### Finding the thickness of a film with (010) faces for a target surface energy in InSe (Pnnm)

For InSe (Pnnm), the surface energy depends on the thickness of a film with (010) faces. This search finds the thickness of a film with (010) faces that gives a surface energy of 0.574 J/m², within 0.004 J/m². The calculations are done with PBEsol in VASP. Runs are possible only at the following settings: 5.5, 11.1, 16.6 and 22.1 Å.

The first run is at 22.1 Å. It gives 0.590 J/m².

The first run used the setting at one end of the range, and its value is too high. Only settings on one side of it remain. The next run uses 11.1 Å. It gives 0.576 J/m². This meets the tolerance. The workflow ends the search.